The question here is which of 9 crystals that contain tantalum has a maximum zone-centre phonon frequency without LO shift of 788 cm⁻¹, within 10 cm⁻¹. The maximum zone-centre phonon frequency without LO shift is calculated one candidate at a time with PBE in the unnamed code. The following table shows the mean nearest-neighbour distance of the candidates, which is known from earlier calculations.

```
candidate	mean nearest-neighbour distance (Å)
Li2TaNbO6 (P4/m)	2.0648
Ta2NbO6 (P-3m1)	2.1009
TaAl2Ni (I4/mmm)	2.6867
TaW2MoN4 (P3m1)	2.1763
HfTa2C3 (Immm)	2.2511
Ba2NaTa3O10 (P4/mmm)	2.1163
KTaO3 (cubic perovskite)	2.1789
K4TaSbO6 (P3)	2.2061
Ca2TaTlO6 (P4/mmm)	2.1664
```

Among crystals that contain tantalum, the maximum zone-centre phonon frequency without LO shift has mostly been found to decrease as the mean nearest-neighbour distance becomes larger in earlier results, so this helped decide which candidate to try next.

Starting with Ba2NaTa3O10, the maximum zone-centre phonon frequency without LO shift comes out as 913 cm⁻¹. Since the result is above the target, a crystal with a larger mean nearest-neighbour distance is chosen next. This is HfTa2C3, whose mean nearest-neighbour distance is 2.2511 Å, and it gives 637 cm⁻¹. The last two results give a straight line. The target lies at a mean nearest-neighbour distance of about 2.1774 Å. Of the candidates left, TaW2MoN4 is closest (2.1763 Å). It gives 572 cm⁻¹. The result for TaW2MoN4 moved away from the target, against the rule of thumb, so the mean nearest-neighbour distance is not all that counts. The search goes on from here. Since the result is below the target, a crystal with a smaller mean nearest-neighbour distance is chosen next. This is Ca2TaTlO6, whose mean nearest-neighbour distance is 2.1664 Å, and it gives 787 cm⁻¹. Since this lies within the tolerance, this crystal is the one being searched for.